The aim was a density of 4.76 g/cm³ for InP (zinc blende), to within 0.03 g/cm³, by adjusting the share of In replaced by Ga. The calculations used PBEsol in VASP. Runs are possible at 0, 25, 50, 75 and 100 % and at no other settings.

At 25 %, the calculation gives 4.66 g/cm³. The value is below the target. Since one point does not indicate the direction, I tried 50 % next, which gave 4.52 g/cm³.

Drawing a straight line through the two most recent points puts the target near 7 %, so the next run is at 0 %, the closest setting available, and it yields 4.77 g/cm³. This lies within the tolerance, so the search ends here.